Which of 9 crystals of two elements has a linear thermal expansion coefficient at 300 K of 21.9 ×10⁻⁶/K, to within 0.6 ×10⁻⁶/K? The linear thermal expansion coefficient at 300 K is obtained candidate by candidate from PBEsol calculations in VASP. Values of shear modulus for the candidates, obtained in earlier calculations, are collected in the table below.

```
candidate   structure  shear modulus (GPa)
In2S3              Cc                 13.0
La2O3           P-3m1                 44.1
WP            WC type                152.3
Li3P         P6_3/mmc                 36.0
MoP              Pnma                125.1
Ga2O3            R-3c                 94.9
LuTl3      Cu3Au type                 16.8
VPt            P4/mmm                157.9
VSi2           I4/mmm                136.2
```

Earlier calculations on crystals of two elements indicate that shear modulus and linear thermal expansion coefficient at 300 K mostly move in opposite directions: a higher shear modulus usually accompanies a smaller linear thermal expansion coefficient at 300 K. The candidates are chosen accordingly.

The search begins with Li3P, whose linear thermal expansion coefficient at 300 K comes out as 21.2 ×10⁻⁶/K. Since the result is too low, LuTl3 is chosen next for its lower shear modulus (16.8 GPa). Its calculation yields 21.6 ×10⁻⁶/K. This crystal is therefore the one sought, and the search ends.